Selection of films that contain iodine by electron affinity

The task is to identify which of 9 films that contain iodine has an electron affinity of 4.427 eV, within 0.090 eV. The electron affinity is calculated for one candidate at a time with r2SCAN in the unnamed plane-wave code. Values of the mean nearest-neighbour distance from earlier calculations are available for all candidates and are tabulated below.

| candidate | crystal structure | film | mean nearest-neighbour distance (Å) |
|---|---|---|---|
| CuI(110) | zinc blende | 14.8 Å | 2.5674 |
| SrBiIO2(100) | Cmcm | 8.8 Å | 2.4536 |
| TlPbI3(110) | Cmcm | 8.7 Å | 3.1239 |
| Rb2SiI5Br(100) | I4mm | 3.9 Å | 2.8493 |
| BiSb2I2Br(100) | P2_1 | 8.7 Å | 2.8204 |
| AgIO4(001) | I4_1/a | 11.7 Å | 1.9041 |
| NaIO4(001) | I4_1/a | 5.7 Å | 1.8811 |
| CuAgI2(11-20) | P3m1 | 10.8 Å | 2.6237 |
| CsIBr2(11-20) | R-3m | 6.4 Å | 2.9688 |

The selection relies on a trend seen in earlier results for films that contain iodine: those with a larger mean nearest-neighbour distance mostly have a smaller electron affinity. A first calculation, for NaIO4(001), gives 5.505 eV. To lower the result, the next crystal has a larger mean nearest-neighbour distance: SrBiIO2(100), at 2.4536 Å. Its calculation gives 4.380 eV. This crystal meets the target of 4.427 eV within the tolerance and is the one sought.